The aim of this numerical experiment is to find, among 10 films that contain magnesium, one whose band gap is 2.837 eV within 0.100 eV. The band gap is calculated with PBEsol in VASP 6.6.1, one candidate at a time.

Earlier calculations provide the mean nearest-neighbour distance for every candidate, and these values are collected in the table below.

| candidate | crystal structure | film | mean nearest-neighbour distance (Å) |
|---|---|---|---|
| MgAu(110) | CsCl type | 6.9 Å | 2.7784 |
| Mg2Cd2HgS5(11-20) | R3m | 6.1 Å | 2.4347 |
| MgCd2O3(11-20) | P3m1 | 5.1 Å | 2.0095 |
| MgAlGaO4(11-20) | R3m | 4.7 Å | 1.8280 |
| Mg3Te2S(11-20) | P3m1 | 10.9 Å | 2.5782 |
| LuYMgAl(110) | F-43m | 10.2 Å | 3.0803 |
| NaMgAs(100) | P4/nmm | 10.9 Å | 2.7170 |
| MgCd2S3(010) | Imm2 | 18.4 Å | 2.4597 |
| MgZnCd2S4(11-20) | P3m1 | 4.0 Å | 2.3537 |
| MgZn3O4(11-20) | R3m | 4.8 Å | 1.8880 |

For films that contain magnesium, earlier results indicate that a larger mean nearest-neighbour distance mostly comes with a smaller band gap, so the next candidate is picked accordingly.

1. The search starts with LuYMgAl(110), whose band gap is calculated to be 0.000 eV.
2. The result is below the target, so we continue with MgCd2O3(11-20), a candidate with a smaller mean nearest-neighbour distance (2.0095 Å), and obtain 1.189 eV.
3. Because the last result is too low, we move to MgAlGaO4(11-20), whose mean nearest-neighbour distance of 1.8280 Å is smaller. The calculation yields 2.799 eV.

This lies within the tolerance around the target of 2.837 eV, so this crystal is the one sought, found after three runs.